Finding the share of Ge replaced by Sn that sets the mean nearest-neighbour distance of Fe2SiGe (P-6m2)

This search finds the share of Ge replaced by Sn for which the mean nearest-neighbour distance of Fe2SiGe (P-6m2) equals 2.4012 Å within 0.0010 Å. Calculations: PBEsol, VASP. The search is limited to 0, 33.3, 66.7 and 100 %. Runs at other settings are not possible.

Starting at 66.7 % yields 2.3897 Å. Below target. With only one run the direction is unclear, so we test 33.3 %, which gives 2.3795 Å.

That moved away from the target. The next run is on the other side, at 100 %. It gives 2.4013 Å. The result meets the tolerance. We stop here.